# Share of Ta replaced by Nb as a control on the volume per atom of Ta2Se3 (P2_1/m)

The task: find the share of Ta replaced by Nb at which Ta2Se3 (P2_1/m) has a volume per atom of 19.561 Å³, within 0.010 Å³. We calculate with PET-OMAD-S in UPET. The answer has to come from a fixed set of settings, because runs are possible only at 0, 25, 50, 75 and 100 %.

Our first setting is 100 %. It gives 19.646 Å³. Our first choice is the setting at one end of the range, and the result is too high. Only one side is left to search. We continue with 50 %, which gives 19.515 Å³. The last two runs, joined by a straight line, put the target at about 68 %. We take 75 % as the nearest setting and find 19.562 Å³. This is within the tolerance, so the search stops here.